The question was at which biaxial strain in the (111) plane the volume per atom of LiZnP (half-Heusler) would reach 14.49 Å³, within 0.04 Å³. Calculations with PBEsol+D3 in SIESTA were used to answer it. Only the settings -3, -2, -1 and 0 % were open to calculation.

The first run, at −1 %, gave 14.70 Å³. The value obtained so far was too high. Since stretching a crystal usually gives it more volume, the next run used −3 %, which gave 14.23 Å³.

A straight line through the last two runs reached the target at about −1.9 %. The nearest available setting was −2 %, which gave 14.47 Å³. With 14.47 Å³ at −2 %, the target was met, and no further runs were needed. The search had taken three runs.

For reference, every run of this search is collected below in chronological order.

```
strain (%),volume per atom (Å³)
-1,14.70
-3,14.23
-2,14.47
```